The question is this. At which biaxial strain in the (001) plane does the mean nearest-neighbour distance of Si3Sn2 (Cm) reach 2.4638 Å, within 0.0020 Å? We answer it with calculations using r2SCAN in VASP. Not every setting can be computed. The runs are limited to -2, -1, 0, +1 and +2 %.

A first calculation at -2 % gives 2.4593 Å.

Here the result is too low. Since stretching a crystal usually moves its atoms apart, we can tell where to look rather than guess. The next run uses -1 %, and it yields 2.4705 Å.

The search ends without a match. The results for -2 % and -1 % bracket 2.4638 Å, yet neither falls within the tolerance. We keep -2 % as the closest, at 2.4593 Å. A linear estimate places the target near -1.6 %.